Determination of the biaxial strain in the (001) plane that yields a target volume per atom in W2B (I4/mcm)

For W2B (I4/mcm), the biaxial strain in the (001) plane is sought that yields a volume per atom of 12.186 Å³, with a tolerance of 0.020 Å³. Answers are obtained from PBE calculations carried out with the unnamed plane-wave code. In the present work, only the settings -3, -2, -1 and 0 % were accessible to calculation.

The search starts at 0 % and returns 12.429 Å³. The current value is too high. As stretching a crystal usually gives it more volume, the appropriate next setting is -2 %, for which the calculation returned 12.173 Å³. This falls within the tolerance, and the search is accordingly concluded.